We want to find, among 15 crystals of space group C2/m that contain selenium, a crystal with a shear modulus of 12.3 GPa, allowing 2.0 GPa either way. The shear modulus is calculated for one candidate after another with PBEsol in the unnamed code. The table below lists the formation energy of each candidate, taken from earlier calculations.

| candidate | formation energy (eV/atom) |
|---|---|
| AlWSe4 | −0.4541 |
| Zn6Se5S | −0.4315 |
| HfCu2Se3 | −0.7291 |
| GeSn5Se6 | −0.4050 |
| MgVSe2 | −0.8094 |
| LiAsSe2 | −0.5502 |
| Sc2Se3 | −1.6674 |
| Ca5SeS4 | −2.1857 |
| GeSn2Te2Se2 | −0.2193 |
| Ga2HgSe2 | −0.3892 |
| Pb5SeS4 | −0.5561 |
| InCuSe2 | −0.2744 |
| Mg5SeS4 | −1.4440 |
| Ba5SeS4 | −2.1395 |
| Ti2FeSe2S2 | −1.1233 |

A useful pattern from earlier results: among crystals of space group C2/m that contain selenium, a higher formation energy mostly comes with a lower shear modulus. We will use this as a guide.

Starting with Pb5SeS4, we get a shear modulus of 32.2 GPa.

The result is above the target. Following the rule of thumb, we move to a higher formation energy and choose InCuSe2 (−0.2744 eV/atom), which gives 23.6 GPa.

Too high. The next candidate should have a higher formation energy, so we take GeSn2Te2Se2, at −0.2193 eV/atom, and get 13.3 GPa.

This is within the tolerance of the target, so this crystal is the one we were looking for.